We search 9 crystals of space group R3m for one with a mean nearest-neighbour distance of 2.65 Å within 0.04 Å, calculating mean nearest-neighbour distance with rev-vdW-DF2 in CP2K 2026.2 for one candidate at a time. Prior values of mean atomic mass for every candidate are given in the table below.

```
candidate	mean atomic mass (u)
ZnCdSe2	84
Y2Pt2SbP	120
TaSiC2	58
CuCSN	30
GeSnTeSe	99
ScGeBiTe4	120
AlAuN2	63
TaS2	82
GeSn5C4	71
```

For crystals of space group R3m, a larger mean nearest-neighbour distance is mostly found together with a higher mean atomic mass, according to earlier results. Candidates are chosen accordingly.

1. The first calculation, for ScGeBiTe4, yields 2.98 Å.
2. This is above the target, so the next candidate has a lower mean atomic mass: GeSnTeSe, with a mean atomic mass of 99 u. It gives 2.89 Å.
3. The next candidate, ZnCdSe2, has a lower mean atomic mass of 84 u, chosen because the last result was too high. Its result is 2.54 Å.

Over three runs, the search yields no match. A mean atomic mass between 84 u and 99 u is indicated for the sought crystal by the data obtained and by the search rule. Among the untried candidates, none lies within these bounds. ZnCdSe2 gives the closest result, 2.54 Å.